For GaInAsP (R3m), the aim is a mean nearest-neighbour distance of 2.444 Å, within 0.001 Å. The biaxial strain in the (0001) plane is varied, and each setting is calculated with MACE-MPA-0 in MACE 0.3.16. Runs can be carried out at -1.5, -0.75, 0, +0.75 and +1.5 %, and at no other setting.

A first run at -0.75 % gives 2.451 Å. So far the value is too high. The relevant fact is that stretching a crystal usually moves its atoms apart. Accordingly, -1.5 % is tried next. Its result is 2.444 Å. This lies within the tolerance of the target, and the search ends.